## The biaxial strain in the (0001) plane at which GaSe (P6_3/mmc) reaches a target density

For GaSe (P6_3/mmc), we search for the biaxial strain in the (0001) plane that gives a density of 4.87 g/cm³ within 0.01 g/cm³. The calculations use r2SCAN+D3(BJ) in GPAW. The available settings are 0, +0.8, +1.6 and +2.4 %, and no others.

A first calculation at 0 % gives 5.03 g/cm³.

The current result is too high. It is known that stretching a crystal usually lowers its density. The search accordingly steps to +0.8 %, where the value becomes 4.98 g/cm³.

From a linear estimate through the last two runs, the target lies at about +2.56 %. The closest setting we can use is +2.4 %, which gives 4.87 g/cm³.

This lies within the tolerance of the target, so the search ends.